We want to find the pressure at which Zr2TiPb3O9 (Cmmm) has a mean nearest-neighbour distance of 2.072 Å, allowing 0.001 Å either way. Each run is a calculation with LDA in CP2K. Runs are available at 0, 3, 6 and 12 GPa and at no other settings.

We start at 3 GPa and get 2.079 Å.

It helps to recall that pressure usually brings the atoms closer together. With the value too high, this points us toward 6 GPa, which gives 2.072 Å.

This result is close enough to the target, so the search stops after two runs.